Which of 11 crystals of space group P4/mmm that contain molybdenum has a density of 7.914 g/cm³, within 0.200 g/cm³? The density is calculated for one candidate at a time with PET-OMat-S in UPET 0.3.1. The candidates and their known mean atomic mass are as follows:

| candidate | mean atomic mass (u) |
|---|---|
| Al3Mo | 44.2 |
| MnMo | 75.4 |
| K2HfMoO6 | 44.9 |
| Nb2MoN3 | 54.0 |
| AlCuMo2 | 70.6 |
| VMoN2 | 43.7 |
| Ni3PtMo4 | 94.4 |
| Al5RhWMo | 64.7 |
| Ta2VMoSi8 | 61.1 |
| WMoGe4 | 95.1 |
| W3MoO12 | 52.5 |

For crystals of space group P4/mmm that contain molybdenum, earlier results link mean atomic mass and density. A higher mean atomic mass usually comes with a higher density. The next candidate is chosen on this basis.

The first candidate is MnMo. Its density comes out at 9.384 g/cm³.

The result lies above the target. Next is Ta2VMoSi8, with a lower mean atomic mass of 61.1 u. It gives 7.253 g/cm³.

A linear estimate from the last two results gives a mean atomic mass of about 65.5 u. The nearest remaining candidate is Al5RhWMo, with 64.7 u. Its result is 7.111 g/cm³.

This is a step away from the target, contrary to the rule of thumb. The mean atomic mass of Al5RhWMo did not predict it well. The search continues. As the result is too low, the search moves to a higher mean atomic mass, choosing AlCuMo2 (70.6 u). This gives 8.032 g/cm³.

This is the crystal sought. The search took four runs.